# Finding the biaxial strain in the (0001) plane that gives Si3Ge6Sn5 (R3m) a chosen density

The target is a density of 5.06 g/cm³ for Si3Ge6Sn5 (R3m), within 0.01 g/cm³, and the variable to adjust is the biaxial strain in the (0001) plane. Each run was a calculation with PBEsol in SIESTA 5.4.2. It should be said that runs could only be carried out at -1.5, -1, -0.5 and 0 %, and no intermediate settings were considered.

A first run was made at 0 %, and the result is 4.95 g/cm³. It is known that stretching a crystal usually lowers its density. As the result up to this point was too low, this pointed towards -1 %, which gave 5.03 g/cm³. A linear estimate from the last two runs puts the target at roughly -1.37 %, so the next run was at -1.5 %, the closest setting available. It gives 5.06 g/cm³. The result is within the tolerance of the target, so the search finished after three runs.

The table below lists all of the runs described above, in the order in which they were carried out.

| strain (%) | density (g/cm³) |
|---|---|
| 0 | 4.95 |
| -1 | 5.03 |
| -1.5 | 5.06 |